The question is which share of Hf replaced by Ti gives Hf3SnO8 (P3m1) a formation energy of -2.89 eV/atom, within 0.01 eV/atom. It was answered by calculations with MACE-MPA-0+D3(BJ) in MACE. Calculations are available only at the following settings: 0, 33.3, 66.7 and 100 %.

The first run, at 33.3 %, gives -2.81 eV/atom. That is too high, and one run alone does not show which way to move, so a second run was made at 100 %. It gives -2.64 eV/atom. From the last two runs, a linear estimate places the target at about 2 %. At 0 %, the closest available setting, the result is -2.89 eV/atom. This is within the tolerance of the target, so the search stops here after three runs.